## Tuning the ionisation energy of BN (wurtzite) by varying the thickness of a film with (11-20) faces

This search looked for the thickness of a film with (11-20) faces that gave BN (wurtzite) an ionisation energy of 6.702 eV, within 0.020 eV. The ionisation energy was calculated with PBE, using VASP 6.6.1. We were able to run the calculations at 3.8, 6.4, 8.9 and 11.5 Å and at no other settings.

I started at 6.4 Å, which gave 6.468 eV. The value was below the target. Since one run could not show the direction, a second run was made at 11.5 Å, which gave 6.693 eV. Since this lay within the tolerance, no further runs were needed, and two runs had been made in total.